Which of 13 crystals of space group Cm has a minimum direct gap of 3.72 eV, within 0.10 eV? The minimum direct gap is calculated for one candidate at a time, with PBE in GPAW 26.7.0.

Each candidate's mean atomic mass is available beforehand and is shown in the table.

| candidate | mean atomic mass (u) |
|---|---|
| ScInO3 | 41.6 |
| AlGa2As3 | 65.2 |
| Mg2SiSnO6 | 29.1 |
| HfTiSi8C10 | 28.6 |
| Na3Tl2Ag3Se4 | 93.1 |
| Ca2Mg4Bi3P | 83.5 |
| Cd3TeSeS | 96.0 |
| Na2P2Te3S3 | 58.7 |
| Cd4Te3Se | 113.9 |
| Mg2Cd3HgTe6 | 112.7 |
| ZnCd2Te2S | 96.2 |
| Sc3AlO6 | 25.8 |
| Zr2HfGeO8 | 46.8 |

For crystals of space group Cm, earlier results indicate that a higher mean atomic mass mostly goes with a smaller minimum direct gap, and the choice of candidates is guided by this. The search opens with AlGa2As3. Its minimum direct gap is 0.53 eV. Since the value lies below the target, HfTiSi8C10 follows, with its lower mean atomic mass of 28.6 u. It yields 1.02 eV. Too low. We move to a lower mean atomic mass and take Sc3AlO6, whose mean atomic mass is 25.8 u. The result is 3.79 eV. The result falls within the tolerance, and the search among the crystals stops here after three runs.